### Search over strain along [1-100] under uniaxial stress for a set volume per atom of ScGaIn2O6 (R3)

Search for the strain along [1-100] under uniaxial stress that brings the volume per atom of ScGaIn2O6 (R3) to 11.576 Å³, within 0.007 Å³, using PBEsol calculations in Quantum ESPRESSO 7.5. The available settings are -2, -1, 0, +1 and +2 %. No runs are possible between or beyond them.

Starting at 0 % gives 11.617 Å³. As the value is too high and stretching a crystal usually gives it more volume, the search moves to -1 %. This gives 11.579 Å³. This is close enough to 11.576 Å³, so the search ends here, after two runs.